The target is a band gap of 0.39 eV for GaSb (wurtzite), with a tolerance of 0.01 eV. The biaxial strain in the (0001) plane is varied, and each setting is calculated with r2SCAN in GPAW. Only the values -1, -0.5, 0, +0.5 and +1 % can be sampled in the calculations.

The search begins at 0 %, which gives 0.46 eV.

The value is too high. A second run, at +1 %, is needed to see which way to go. It gives 0.32 eV.

A straight line through the last two runs reaches the target at about +0.50 %. The nearest available setting is +0.5 %, which gives 0.39 eV.

This is within the tolerance of the target. The search ends here.